## Pressure required for a given band gap of GeBi2Te4 (R-3m)

At which pressure does the band gap of GeBi2Te4 (R-3m) equal 0.58 eV, within 0.01 eV? HSE06 calculations in VASP are used to answer this. Before the calculations, the structures were relaxed using rev-vdW-DF2. Runs are available at 0, 1.5, 3 and 4.5 GPa and at no intermediate or further settings.

The run at 0 GPa is the first and gives 0.86 eV. The first run used a setting at one end of the available range, and the result was too high. Only settings on one side are therefore left, and 3 GPa was run next. It gave 0.68 eV. Drawing a straight line through the last two points puts the target near 4.7 GPa. The run at 4.5 GPa, the nearest available setting, gives 0.58 eV. This meets the target within the tolerance. The search stops here, with three runs made in total.